What strain along [001] under uniaxial stress gives Al9Ir2 (P2_1/c) a density of 5.89 g/cm³, within 0.01 g/cm³? PBE calculations in VASP provide the answer. The choice is limited to -3.6, -2.4, -1.2 and 0 %, since runs are possible only there.

At 0 %, the first run gives 5.77 g/cm³. The value so far is too low. Since stretching a crystal usually lowers its density, the next setting is −2.4 %, which gives 5.85 g/cm³.

A linear estimate from the last two runs puts the target near −3.6 %. The closest available setting is −3.6 %, which gives 5.89 g/cm³. This is within the tolerance, so the search ends after three runs.

All runs described above are collected here in order.

```
strain (%)	density (g/cm³)
0	5.77
-2.4	5.85
-3.6	5.89
```